Among 8 crystals of four elements, one with a Debye temperature of 262.16 K, within 8.00 K, is sought. Candidates are calculated one at a time with PET-OMat-S in UPET 0.3.1. Values of mean nearest-neighbour distance for the candidates, taken from earlier calculations:

| candidate | mean nearest-neighbour distance (Å) |
|---|---|
| ZrHf4CN4 (R3m) | 2.2651 |
| CoW2Si3Ge3 (I4mm) | 2.5418 |
| Al6CuPt3Rh2 (Cmmm) | 2.6378 |
| MgCd5Te3Se3 (P3m1) | 2.7284 |
| MnWSeS (P3m1) | 2.4725 |
| In5SbAs3P (R3m) | 2.6702 |
| HfVAsP (Imm2) | 2.5238 |
| In3Cu2Au2Sn (Pmm2) | 2.7350 |

For crystals of four elements, earlier results link a larger mean nearest-neighbour distance mostly to a lower Debye temperature. The search uses this to choose candidates. The first candidate is HfVAsP, with a Debye temperature of 368.06 K. Since the value is too high, the search moves to a larger mean nearest-neighbour distance: Al6CuPt3Rh2 (2.6378 Å), giving 328.29 K. This is too high, so a crystal with a larger mean nearest-neighbour distance comes next: MgCd5Te3Se3, with 2.7284 Å. It gives 170.58 K. By a straight line through the last two results, the target lies at a mean nearest-neighbour distance of about 2.6758 Å. In5SbAs3P (2.6702 Å) is nearest and yields 225.94 K. Search ended without a match after four runs. From the results and the search rule, the wanted crystal should have a mean nearest-neighbour distance between 2.6378 Å and 2.6702 Å, but no untried candidate falls in that range. Closest result: In5SbAs3P, at 225.94 K.